Effect of pressure on the lattice parameter a of Al4CuRh (P4/mmm)

At which pressure does the lattice parameter a of Al4CuRh (P4/mmm) equal 4.1376 Å, within 0.0070 Å? The question is answered by PET-OMat-S calculations in UPET. No settings other than 0, 2.5, 5 and 10 GPa are accessible to calculation.

The first run, at 5 GPa, gives 4.1983 Å. At this stage the result was too high. It is known that pressure usually shortens the lattice parameters. Accordingly, the search moved to 10 GPa, where the calculated value was 4.1337 Å. This satisfies the tolerance. In total the search comprised two runs.